# Finding a target mean nearest-neighbour distance among crystals that contain aluminium

The aim is to find, among 10 crystals that contain aluminium, one with a mean nearest-neighbour distance of 3.454 Å, within 0.030 Å. Candidates are calculated one by one with PBE in GPAW.

The following table gives the known mean atomic mass of every candidate.

| candidate | structure | mean atomic mass (u) |
|---|---|---|
| GaAlP2 | R3m | 39.7 |
| AlBiAsP | P3m1 | 85.5 |
| Al2CoPt | Heusler | 77.0 |
| La12AlGaAs2 | I4/mmm | 119.6 |
| Al3AsP2 | Cc | 36.3 |
| Al2GaP3 | Imm2 | 36.1 |
| AlSn2 | I4/mmm | 88.1 |
| TaVAl6 | Cmmm | 49.2 |
| Al4CoNi | P4/nmm | 37.6 |
| AlIn3As4 | Pmm2 | 83.9 |

Earlier results for crystals that contain aluminium show that those with a higher mean atomic mass mostly have a larger mean nearest-neighbour distance. This guides the choice.

The first candidate is GaAlP2, with a calculated mean nearest-neighbour distance of 2.389 Å.

This is too low, so the next candidate has a higher mean atomic mass: La12AlGaAs2, with 119.6 u. It gives 3.452 Å.

This crystal meets the criterion, so no further candidates are checked.